The task is to find the pressure at which the density of Sr2TiSnO6 (Fm-3m) reaches 5.716 g/cm³, within 0.020 g/cm³. PET-OMat-S calculations in UPET 0.3.1 provide the answer. The available runs cover 0, 5, 10 and 15 GPa and no settings in between.

The search begins at 15 GPa, which gives 6.024 g/cm³.

The current result is too high, and pressure raises the density. The search therefore tries 5 GPa next and obtains 5.728 g/cm³. This lies within the tolerance around the target of 5.716 g/cm³, so the search stops after two runs.